A search among crystals that contain cobalt for a chosen formation energy

The task is to identify, from 11 crystals that contain cobalt, a crystal whose formation energy equals 0.276 eV/atom within 0.020 eV/atom. I proceed candidate by candidate, calculating the formation energy with optB88-vdW in SIESTA 5.4.2. To guide the search, I use the mean atomic mass, which is known for all candidates and given below.

| candidate | structure | mean atomic mass (u) |
|---|---|---|
| Ti2Co | antifluorite | 52 |
| CoNiCu | Imm2 | 60 |
| InCoCu | P3m1 | 79 |
| CoCuAu | P3m1 | 106 |
| MnCo2Ni | P4/mmm | 58 |
| Co2NiCu | P4/mmm | 60 |
| CoCuAg | P3m1 | 77 |
| V6CoNi | Pm-3 | 53 |
| CoNiRu2 | Cm | 80 |
| CoNiPt2 | Cm | 127 |
| Mn2FeCo | P4/mmm | 56 |

To choose among the candidates, I rely on a trend seen in earlier results for crystals that contain cobalt: where the mean atomic mass is higher, the formation energy is mostly higher as well.

I began with MnCo2Ni, for which the formation energy comes out as 0.012 eV/atom. The result is below the target. Moving to a higher mean atomic mass, I took CoNiRu2, at 80 u, which gives 0.133 eV/atom. The straight line through the previous two points meets the target at a mean atomic mass near 106 u. I chose CoCuAu, at 106 u, as the nearest remaining candidate and found 0.270 eV/atom. This crystal is the one sought, and three runs were enough to find it.